Search among crystals of space group P3m1 that contain sulfur for a set elastic constant C13

The search covers 12 crystals of space group P3m1 that contain sulfur, and ends when a candidate with an elastic constant C13 of 41.8 GPa, within 0.8 GPa, is found. Each SevenNet-0 calculation is done in SevenNet. Each candidate's volume per atom is already known from earlier work and is given in the table below.

\begin{tabular}{lr}
\hline
candidate & volume per atom (Å³) \\
\hline
Zn5HgSe2S4 & 22.4 \\
Zn2Hg2SeS3 & 24.3 \\
Hg6SeS5 & 27.7 \\
Zn3HgSe2S2 & 23.6 \\
Be7HgTe2S6 & 17.7 \\
Be3HgS4 & 17.0 \\
RbLiSO & 24.6 \\
Mg3TeS2 & 26.5 \\
Zn2SeS & 21.9 \\
Cd2SeS & 28.1 \\
Zn7HgTe2S6 & 23.3 \\
CdCu3S4 & 19.4 \\
\hline
\end{tabular}

The choice is guided by earlier results for crystals of space group P3m1 that contain sulfur: in these, the elastic constant C13 is mostly lower where the volume per atom is larger.

The first candidate is RbLiSO, with an elastic constant C13 of 17.2 GPa.

The result falls short of the target, so a crystal with a smaller volume per atom is needed. Be3HgS4, with 17.0 Å³, gives 47.0 GPa.

The last two results, joined by a straight line, reach the target at a volume per atom of approximately 18.3 Å³. The next candidate is therefore Be7HgTe2S6 (17.7 Å³), giving 41.6 GPa.

This is the crystal that matches 41.8 GPa, so the search finishes here.